Calculations with PET-OMat-S, performed with UPET 0.3.1, are used to establish at which biaxial strain in the (001) plane the volume per atom of HfTi3Si4 (Pm) comes to 15.983 Å³ within 0.030 Å³. The settings open to calculation are restricted to -1.2, 0, +1.2 and +2.4 %.

The search is begun at 0 %, where 15.546 Å³ is obtained. The value obtained so far is too low. Since stretching a crystal usually gives it more volume, the next run is made at +1.2 %, which gives 15.756 Å³. A straight line through the last two runs reaches the target at about +2.5 %. The nearest available setting is +2.4 %, which gives 15.973 Å³. The deviation from the target of 15.983 Å³ is within the tolerance, so the search stops here, after three runs in all.